This entry tracks the search for the number of layers that brings the minimum direct gap of SnS2 (CdI2 type) to 1.72 eV, within 0.01 eV, using LDA calculations in CP2K 2026.2. Runs exist for 1, 2, 3 and 4 layers and for no other settings.

At 4 layers, the first result is 1.63 eV. At the end of the range, the first run gave a value that is too low. That leaves settings on one side only. Next is 3 layers, which gives 1.69 eV.

That moved toward the target but fell short, so we continue to 2 layers and get 1.72 eV. It is within the tolerance, so the search is done after three runs.

To keep track, the runs above are listed again in the table, in the same order in which they were made.

| layers | minimum direct gap (eV) |
|---|---|
| 4 | 1.63 |
| 3 | 1.69 |
| 2 | 1.72 |